The search covers 9 crystals of space group Imm2 that contain antimony and looks for a minimum direct gap of 0.266 eV ± 0.030 eV. Each candidate gets its own PBE calculation in GPAW 26.7.0. These calculations use structures relaxed earlier with PBEsol.

The mean atomic mass of each candidate, known beforehand, appears below.

| candidate | mean atomic mass (u) |
|---|---|
| AlB2Sb3 | 68.98 |
| Al2GaSb2As | 73.69 |
| GaB2Sb2As | 68.30 |
| Al4GaSb5 | 78.65 |
| AlGaInSb3 | 96.13 |
| Al3SbAs2 | 58.76 |
| AlGa2Sb2As | 80.81 |
| Al2GaSb3 | 81.49 |
| AlIn2Sb3 | 103.65 |

Among crystals of space group Imm2 that contain antimony, earlier results show that a higher mean atomic mass mostly goes with a smaller minimum direct gap. This guides the choice.

The search begins with GaB2Sb2As, whose minimum direct gap is 1.194 eV. That is too high, so the next candidate has a higher mean atomic mass: AlIn2Sb3, at 103.65 u. It gives 0.270 eV. That is within the tolerance, so this crystal is the one sought. The search stops here.